We search 14 crystals that contain tellurium for an effective hole mass of 0.227 mₑ, within 0.010 mₑ, calculating one candidate at a time with PBEsol in VASP.

From earlier calculations we already have the band gap of each candidate, and we put them in a table.

| candidate | structure | band gap (eV) |
|---|---|---|
| Mg4TeSe3 | R3m | 1.468 |
| Mg4Cd4Te7Se | P3m1 | 1.120 |
| Ga2PbTe4 | Cccm | 0.538 |
| SrTe | rock salt | 1.551 |
| Mg2Cd2TeSeS2 | Pm | 0.848 |
| MgZn5Te3Se3 | P3m1 | 0.588 |
| Mg5TeS4 | I-4m2 | 1.586 |
| K3NaIn4Te8 | P422 | 0.789 |
| Bi3SbTe3S3 | Cm | 0.623 |
| Mg2Hg3Te5 | Imm2 | 0.332 |
| MgZn3Cd4Te5Se3 | Pm | 0.633 |
| KNaLi2Te2 | Pmma | 1.999 |
| Mg7ZnCd2Te10 | Pm | 1.484 |
| Cd3Pb9Te6Se4S2 | C2/m | 0.418 |

Among crystals that contain tellurium, a larger band gap mostly goes with a larger effective hole mass, judging by earlier results. That guides our choice here.

The first candidate is Mg4Cd4Te7Se, which gives 0.295 mₑ. The result is above the target, so we go for a smaller band gap. With Mg2Cd2TeSeS2, at 0.848 eV, we get 0.416 mₑ. The result for Mg2Cd2TeSeS2 moves away from the target, against the rule of thumb, so band gap is not all that matters. We keep searching. Since we're above the target, we try Mg2Hg3Te5, with its smaller band gap of 0.332 eV. It gives 0.096 mₑ. If we draw a straight line through the last two points, the target sits near a band gap of 0.543 eV. The closest remaining candidate is Ga2PbTe4, at 0.538 eV, and it gives 0.401 mₑ. Fitting a straight line to the last two results, we land at a band gap of roughly 0.420 eV. Among those left, Cd3Pb9Te6Se4S2 is closest with 0.418 eV, and it gives 0.221 mₑ. That is the one we want, so we stop the search after five runs.